Search over share of Sb replaced by P for a target density in AlSb (zinc blende)

Our aim was to locate the share of Sb replaced by P at which AlSb (zinc blende) has a density of 3.93 g/cm³, allowing a deviation of 0.09 g/cm³, and we did this through a series of PET-OMAD-S calculations in UPET 0.3.1. The set of settings we were able to run comprises 0, 25, 50, 75 and 100 % and nothing else.

We began at 50 % and obtained 3.51 g/cm³. As the value fell short of the target and one point could not show the way, we added a run at 100 %, which returned 2.35 g/cm³. The last two runs, joined by a straight line, point to about 32 %. At 25 %, the nearest setting we could use, the calculation gave 3.92 g/cm³. Since this is within the tolerance, the search was complete.